Target for this series: a Grüneisen parameter of 1.598 for HfC (rock salt), within 0.010, by adjusting the share of C replaced by N. Calculations are done with PBEsol in VASP. No settings other than 0, 25, 50, 75 and 100 % could be computed in this series.

A first calculation was made at 75 %. It gave 1.761. The value exceeds the target, and one run alone does not indicate the direction. A second run at 25 % gave 1.686.

Since the last step did not go far enough, 0 % was tried next. The result was 1.598. This result falls within the accepted tolerance around the target of 1.598. No further setting was tested.